The question was at which share of Cd replaced by Ba the density of CdO (rock salt) would reach 6.340 g/cm³, within 0.100 g/cm³. Calculations with PBEsol in Quantum ESPRESSO 7.5 were used to answer it. Only the settings 0, 25, 50, 75 and 100 % were open to calculation.

Starting at 25 %, the calculation gave 7.356 g/cm³. The value was too high. Since one run alone did not indicate the direction, a second one followed at 50 %, giving 6.759 g/cm³. By a linear estimate through the last two points, the target lay at about 68 %. At 75 %, the nearest setting that could be used, the result was 6.346 g/cm³. With this value inside the tolerance, the search was complete after three runs.